**Finding the biaxial strain in the (0001) plane that gives MgZnO2 (R3m) a chosen strain normal to the plane**

At which biaxial strain in the (0001) plane does the strain normal to the plane of MgZnO2 (R3m) reach 0.633 %, within 0.100 %? Calculations with rigid-ion Morse in LAMMPS 22 Jul 2025 answer this. Calculations are available only at the following settings: -1.6, -0.8, +0.8 and +1.6 %.

The search begins at -1.6 %, where the result is 1.348 %.

The value so far is too high. Since a crystal that is stretched in a plane usually gets thinner across it, the next setting should lie on the side this indicates, so we try +0.8 %. It gives -0.680 %.

If we draw a straight line through the last two results, it meets the target near -0.75 %. We run at -0.8 %, the closest setting available, and obtain 0.675 %.

With this, the target of 0.633 % is met within the tolerance, and the search is complete.

The table below lists all of these runs in the order in which they were made.

| strain (%) | normal strain (%) |
|---|---|
| -1.6 | 1.348 |
| 0.8 | -0.680 |
| -0.8 | 0.675 |